Calculations with PET-OMAD-S, carried out in UPET, were used to determine the strain along [0001] under uniaxial stress at which the density of Ru3Mo2 (P3m1) equals 11.613 g/cm³ within 0.008 g/cm³. The search is restricted to the computed settings, namely -0.75, 0, +0.75 and +1.5 %.

The run at 0 %, the first of the series, gives 11.630 g/cm³. As stretching a crystal usually lowers its density, and the value obtained so far was too high, the search continued with +0.75 %. The result was 11.588 g/cm³. Between the adjacent settings 0 % and +0.75 % the result passes 11.613 g/cm³, but neither setting gives a value within the tolerance. The best available is 0 %, which gives 11.630 g/cm³. Interpolating linearly between the two suggests that the target would be reached near +0.30 %.